Screening crystals that contain zirconium by formation energy

We calculate the formation energy of 9 crystals that contain zirconium one by one with PBE in CP2K 2026.2 until one reaches −3.511 eV/atom within 0.100 eV/atom.

The candidates and their mean nearest-neighbour distances, known from earlier calculations, appear in the table.

| candidate | structure | mean nearest-neighbour distance (Å) |
|---|---|---|
| Zr3HfO8 | I-42m | 2.062 |
| Zr3Nb2C5 | I4/mmm | 2.277 |
| ZrVMo2 | P2/m | 2.689 |
| Zr3Ta3Sn2 | Pmm2 | 2.781 |
| Zr2HfCN2 | I4mm | 2.286 |
| Sr3Zr2PbO9 | P4/mmm | 2.274 |
| ZrGeO4 | Pmn2_1 | 1.969 |
| ZrTiO4 | Pnc2 | 1.922 |
| Sr2ZrTiO6 | Amm2 | 2.086 |

Earlier results for crystals that contain zirconium show that those with a larger mean nearest-neighbour distance mostly have a higher formation energy, and this guides the choice.

1. The search begins with Sr2ZrTiO6. Its formation energy is −3.199 eV/atom.
2. The last value lies above the target, so the next candidate needs a smaller mean nearest-neighbour distance. We choose Zr3HfO8 (2.062 Å), which gives −3.446 eV/atom.

With this result the crystal matches −3.511 eV/atom, and the search stops after two runs.